Finding the biaxial strain in the (010) plane at which MgZn3O4 (Amm2) reaches a target mean nearest-neighbour distance

In this protocol the biaxial strain in the (010) plane is varied until the mean nearest-neighbour distance of MgZn3O4 (Amm2), calculated with PBE+D3(BJ) in SIESTA, matches 1.9307 Å within 0.0010 Å. Only the settings -3.6, -2.4, -1.2 and 0 % are admissible in the runs, which means that the search proceeds over these values alone.

Starting at 0 %, we obtain 1.9576 Å. As the current result is too high and stretching a crystal usually moves its atoms apart, the search continues on the side this indicates, with −1.2 %. That run gives 1.9485 Å. A linear estimate based on the two latest runs puts the target near −3.5 %. Running at −3.6 %, the nearest available setting, we obtain 1.9302 Å. The result therefore agrees with the target of 1.9307 Å within the tolerance, and no further runs are needed.

The complete sequence of runs, from the first to the last, is given in the following table.

```
strain (%)	mean nearest-neighbour distance (Å)
0	1.9576
-1.2	1.9485
-3.6	1.9302
```